## A target elastic constant C12 among crystals of the Cu3Au type that contain tin

Which of 11 crystals of the Cu3Au type that contain tin has an elastic constant C12 of 32.61 GPa, within 4.00 GPa? We calculate the elastic constant C12 for one candidate at a time with PBE in VASP 6.6.1.

The following table gives the mean nearest-neighbour distance of the candidates, taken from earlier calculations.

| candidate | mean nearest-neighbour distance (Å) |
|---|---|
| LaSn3 | 3.408 |
| La3Sn | 3.567 |
| Ni3Sn | 2.641 |
| Pd3Sn | 2.856 |
| YSn3 | 3.341 |
| AuSn3 | 3.284 |
| Fe3Sn | 2.695 |
| Pt3Sn | 2.871 |
| Ti3Sn | 2.946 |
| Ag3Sn | 3.016 |
| Mg3Sn | 3.174 |

Within crystals of the Cu3Au type that contain tin, earlier results show that the elastic constant C12 is mostly lower when the mean nearest-neighbour distance is larger. Candidates are chosen with this in mind. First we calculate Ni3Sn: the elastic constant C12 is 126.30 GPa. We need a lower value and therefore a larger mean nearest-neighbour distance. The next candidate, AuSn3 (3.284 Å), yields 58.82 GPa. The last two results, joined by a straight line, point to a mean nearest-neighbour distance near 3.534 Å. Running La3Sn, whose mean nearest-neighbour distance of 3.567 Å is the nearest among those left, gives 32.09 GPa. This crystal meets the target of 32.61 GPa, and the search stops here.